We had 13 crystals of two elements and wanted one with an elastic constant C11 of 261.4 GPa, give or take 10.0 GPa. Each candidate took its own RPBE calculation in SIESTA, one after the other.

Here is the volume per atom for each candidate, as known from earlier calculations.

```
candidate	structure	volume per atom (Å³)
GeSn	zinc blende	31.6
WO3	ReO3 type	14.2
MgSi3	P-6m2	16.9
SiO2	rutile	8.2
InAs	Pa-3	28.5
ScCd	CsCl type	22.8
ZrO2	P4_2/mnm	13.3
NiSi2	fluorite	13.8
ScPt	CsCl type	18.4
ZnSe	zinc blende	24.5
AlCo	CsCl type	11.9
FeCo	CsCl type	11.9
AlIr	CsCl type	13.9
```

Earlier work on crystals of two elements had shown that a larger volume per atom mostly meant a lower elastic constant C11, so we chose accordingly.

The search began with ZrO2, at 232.0 GPa. That was too low, so the next crystal had a smaller volume per atom. It was AlCo, with 11.9 Å³, and it gave 258.7 GPa. That matched the target of 261.4 GPa, and the search ended after two runs.